Aim: find the strain along [010] under uniaxial stress at which the transverse strain of RbAgAu6S4 (Cm) reaches -0.261 %, within 0.050 %. Calculations with PBE in VASP answer this. The choice of setting is limited to -2, -1, +1 and +2 %.

Start at +2 %. The run gives -0.471 %. The value so far is too low. Since a crystal that is stretched in one direction usually shrinks across it, the next setting is -1 %. It gives 0.233 %. From the last two runs, a straight line puts the target at about +1.1 %. At +1 %, the closest setting, the run gives -0.231 %. The target -0.261 % is met within the tolerance. The search ends here.